Finding the pressure that gives Ti2AlMoC2 (P6_3mc) a chosen mean nearest-neighbour distance

We want to find the pressure at which Ti2AlMoC2 (P6_3mc) has a mean nearest-neighbour distance of 2.211 Å, within 0.001 Å. To find it, we use calculations with PBE, carried out in SIESTA. Calculations are available only at the following settings: 0, 2.5, 5 and 7.5 GPa.

Our starting point is 2.5 GPa, which gives 2.218 Å. The value so far is too high. Since pressure usually brings the atoms closer together, the next setting should lie on the side this indicates, so we try 5 GPa. It gives 2.210 Å. The search therefore ends after two runs, since the result is within the tolerance. An interpolation between the runs places a value of exactly 2.211 Å at roughly 4.69 GPa.